At which biaxial strain in the (001) plane does the density of TiMoS3 (P2_1/m) reach 4.94 g/cm³, within 0.01 g/cm³? Calculations with PBEsol in Quantum ESPRESSO 7.5 answer this. The data set covers -2.25, -1.5, -0.75 and 0 % and no other settings.

The search begins at −0.75 %, with a result of 5.00 g/cm³. Because stretching a crystal usually lowers its density, a value that is too high calls for a move to 0 %. The run with 0 % gives 4.94 g/cm³. This is close enough to 4.94 g/cm³. The search is complete.